This study searches among 13 crystals of space group P-3m1 for one with a density of 9.448 g/cm³, to within 0.200 g/cm³, calculating candidates one by one with PBEsol in Quantum ESPRESSO.

Each candidate's mean atomic mass, which is already available, is given in the table below.

```
candidate	mean atomic mass (u)
Hf2MoN3	82.49
ScAl2BiO6	40.39
Cs2ZrF6	52.34
GaInCu2O4	46.95
Hf2SN2	83.41
Y2InN3	55.78
Mg2PbN2	56.76
Co2NiRu3	79.96
Co2Cu	60.47
Sc3GaCu4O8	36.67
Y2SeO2	57.76
Li2LaYCu4P4	51.65
Al2Mo4CO	58.22
```

Earlier results for crystals of space group P-3m1 show that those with a higher mean atomic mass mostly have a higher density. This trend guides the choice of the next candidate.

Starting with Co2NiRu3, we obtain 11.075 g/cm³. The result lies above the target, so the next choice is Al2Mo4CO, with a lower mean atomic mass of 58.22 u. This gives 7.556 g/cm³. The result lies below the target, so the next choice is Co2Cu, with a higher mean atomic mass of 60.47 u. This gives 9.425 g/cm³. The result falls within the tolerance, so this crystal is the one sought, found after three runs.